Searching films that contain oxygen for a target ionisation energy

Which of 12 films that contain oxygen has an ionisation energy of 7.78 eV, within 0.20 eV? The ionisation energy is calculated with r2SCAN+rVV10 in the unnamed plane-wave code, one candidate at a time. Before the search, the mean nearest-neighbour distance of each candidate is known from previous calculations, as listed below.

```
candidate,crystal structure,film,mean nearest-neighbour distance (Å)
CaSnO3(11-20),R-3,8.3 Å,2.0725
ScAl2InO6(010),P2_1/c,7.7 Å,1.8110
Na2GaCoO4(010),C2/m,5.9 Å,1.9680
LiNiSO(11-20),P3m1,6.0 Å,1.9287
BaSrCa2Sb2O(100),I4mm,4.8 Å,2.7086
LuVO4(110),I4_1/amd,7.5 Å,1.7912
Ca4P2O(100),I4/mmm,4.5 Å,2.5294
YTaO4(110),C2/c,14.2 Å,1.9553
MoPbO4(001),I4_1/a,6.0 Å,1.8856
ThHfSi2O8(100),I-4m2,10.3 Å,1.7251
MgZnO2(010),Pmc2_1,16.8 Å,1.9370
NaBiO3(11-20),R-3,8.4 Å,2.1065
```

Guide for the search: in earlier results for films that contain oxygen, a larger mean nearest-neighbour distance mostly came with a lower ionisation energy.

First comes CaSnO3(11-20), whose ionisation energy is 6.54 eV. Below the target: the next choice is MoPbO4(001), with a smaller mean nearest-neighbour distance of 1.8856 Å, giving 7.35 eV. A straight line through the last two results puts the target at a mean nearest-neighbour distance of about 1.7864 Å. Of the remaining candidates, LuVO4(110) comes nearest, at 1.7912 Å, and gives 7.88 eV. This is the crystal sought. It was found after three runs.